### Which biaxial strain in the (001) plane brings NaLi4Ag3S4 (P-43m) to the wanted band gap?

The task is to find the biaxial strain in the (001) plane that brings the band gap of NaLi4Ag3S4 (P-43m) to 1.026 eV, within 0.005 eV. Calculations with PBE in VASP answer it. We restrict the search to -1, 0, +1 and +2 %, since the setup allows runs at these settings only.

The first result is 1.076 eV, at 0 %. We are above the target, but one result cannot show the direction. A second run at −1 % gives 1.078 eV.

The direction is wrong, so the next run is at +1 %, on the opposite side. It yields 1.026 eV. This lies within the tolerance, and the search closes after three runs.